Searching over the share of Ga replaced by In for a target density in GaP (wurtzite)

The task is to find the share of Ga replaced by In at which GaP (wurtzite) has a density of 4.56 g/cm³, within 0.01 g/cm³. The calculations are carried out with PBE in VASP. The runs are restricted to 0, 33.3, 50, 83.3 and 100 %, and no other settings can be used.

At 100 %, the first calculation gives 4.58 g/cm³. At the extreme setting the value is too high. With no setting further out to try, the search has to continue on the opposite side, and 50 % is the next candidate. Its result is 4.36 g/cm³.

Between 50 % and 100 % lies the target, so we run at 83.3 % and get 4.52 g/cm³. Neither 83.3 % nor 100 % gives a result within the tolerance, even though the target of 4.56 g/cm³ lies between them and they are adjacent settings. The closest result is that of 100 %, namely 4.58 g/cm³, and a linear estimate places the target at about 94 %.